### Zr2FeB2 (P4/mbm): choice of shear strain between [001] and [100] for a target mean nearest-neighbour distance

This entry looks for the shear strain between [001] and [100] at which Zr2FeB2 (P4/mbm) has a mean nearest-neighbour distance of 2.2067 Å, within 0.0009 Å. The runs use MACE-MPA-0 in MACE 0.3.16. The settings that can be computed are 0, +1.2, +2.4 and +3.6 %.

First run: 2.2130 Å at +1.2 %.

The value is above the target. A second run at +2.4 % is needed to find the direction. It gives 2.2072 Å. The search ends here, after two runs. The result is within the tolerance.